# Matching a set formation energy within a group of crystals that contain boron

There are 10 crystals that contain boron to choose from. We look for one with a formation energy of 0.407 eV/atom, within 0.030 eV/atom. The formation energy is calculated with vdW-DF-C09 in SIESTA, one candidate at a time. The table below lists the mean nearest-neighbour distance of each candidate from earlier calculations.

| candidate | mean nearest-neighbour distance (Å) |
|---|---|
| InB3SbN3 (Pmm2) | 1.612 |
| GaBP2 (R3m) | 2.087 |
| BSbAsP (R3m) | 2.158 |
| AlB5Sb6 (Pm) | 2.320 |
| GaBSbN (Pmm2) | 1.800 |
| In2BAsP2 (I-4m2) | 2.351 |
| InB7As3P5 (Cm) | 2.027 |
| Nb2MoB6 (R-3m) | 1.980 |
| Al3B3Sb2N4 (Cm) | 1.762 |
| BN (P-6m2) | 1.458 |

Earlier data on crystals that contain boron help here. In these, the formation energy is mostly higher where the mean nearest-neighbour distance is larger. This tells us which candidate to try.

We begin with Al3B3Sb2N4, which gives -0.486 eV/atom. The last result is too low. We therefore try AlB5Sb6, whose mean nearest-neighbour distance of 2.320 Å is larger. This gives 0.397 eV/atom. The tolerance is met. We have found the crystal we were looking for.